This brief records a search among 11 crystals that contain iron for a net spin moment per atom of 0.886 μB (tolerance 0.070 μB). Each candidate is calculated in turn with VASP 6.6.1 at the PBEsol+SOC level. All calculations start from geometries previously relaxed with r2SCAN. Values of the density of states near the Fermi level, known from earlier calculations, are listed for all candidates below.

```json
[
  {"candidate": "MnFe7 (Fm-3m)", "DOS within 0.2 eV of the Fermi level (states/eV per atom)": 1.3},
  {"candidate": "Ba2Fe2Se2OF2 (I4/mmm)", "DOS within 0.2 eV of the Fermi level (states/eV per atom)": 0.4},
  {"candidate": "SrLaFe2O5 (P4/mmm)", "DOS within 0.2 eV of the Fermi level (states/eV per atom)": 0.5},
  {"candidate": "FeSn (P6/mmm)", "DOS within 0.2 eV of the Fermi level (states/eV per atom)": 0.8},
  {"candidate": "Fe2PtSn (F-43m)", "DOS within 0.2 eV of the Fermi level (states/eV per atom)": 0.6},
  {"candidate": "Fe2CoSn (F-43m)", "DOS within 0.2 eV of the Fermi level (states/eV per atom)": 0.7},
  {"candidate": "Fe2RuSn (F-43m)", "DOS within 0.2 eV of the Fermi level (states/eV per atom)": 0.7},
  {"candidate": "Fe7Co (Fm-3m)", "DOS within 0.2 eV of the Fermi level (states/eV per atom)": 1.2},
  {"candidate": "Sc2Zn4FeGe2 (I4/mmm)", "DOS within 0.2 eV of the Fermi level (states/eV per atom)": 0.5},
  {"candidate": "Fe3Ge (P6_3/mmc)", "DOS within 0.2 eV of the Fermi level (states/eV per atom)": 0.7},
  {"candidate": "Fe2NiSn (F-43m)", "DOS within 0.2 eV of the Fermi level (states/eV per atom)": 0.8}
]
```

For crystals that contain iron, previous results indicate that the net spin moment per atom is mostly larger where the density of states near the Fermi level is higher. The choice of candidates is guided accordingly.

1. For the first candidate, Fe2NiSn, the net spin moment per atom comes out as 1.281 μB.
2. The value lies above the target. Moving to a lower density of states near the Fermi level, the next choice is Fe2PtSn (density of states near the Fermi level: 0.6 states/eV per atom), with the result 1.351 μB.
3. Fe2PtSn does not follow the expected trend: its result lies further from the target. This shows that density of states near the Fermi level is not all that counts. The search continues. Since the value exceeds the target, the next candidate has a lower density of states near the Fermi level. This is Ba2Fe2Se2OF2 (0.4 states/eV per atom), which yields 0.890 μB.

With this result inside the tolerance, the crystal is identified and the search stops.